**Searching among crystals that contain hafnium for a target maximum zone-centre phonon frequency without LO shift**

We want a crystal with a maximum zone-centre phonon frequency without LO shift of 675.17 cm⁻¹, within 20.00 cm⁻¹, from a list of 11 crystals that contain hafnium. Method: SevenNet-l3i5, program: SevenNet, one candidate per run.

For a start, here is the volume per atom of each candidate from earlier calculations.

| candidate | volume per atom (Å³) |
|---|---|
| HfTi2WSi4 (Pmm2) | 15.7 |
| KScHf2O6 (Amm2) | 14.0 |
| CaHf2PbO6 (Pmm2) | 14.3 |
| Zr2Hf2CN2 (R3m) | 14.1 |
| Y2Hf2InN5 (R-3m) | 14.3 |
| ZrHfGe2O8 (I-4) | 10.7 |
| SrHfTiSnO6 (Pmm2) | 13.8 |
| Hf2Sn2SeS7 (Cm) | 24.5 |
| HfNb3O8 (Pmmm) | 12.4 |
| Hf2GePbO6 (P4/mmm) | 14.0 |
| Hf3Co3Si2Ge (P-6) | 14.7 |

For crystals that contain hafnium, past results show volume per atom and maximum zone-centre phonon frequency without LO shift mostly moving in opposite directions: a larger volume per atom, a lower maximum zone-centre phonon frequency without LO shift. That steers the search. Starting with Zr2Hf2CN2: 586.58 cm⁻¹. Too low, so we chose HfNb3O8, with a smaller volume per atom of 12.4 Å³. It gives 678.71 cm⁻¹. That settles it: this is the crystal we were looking for.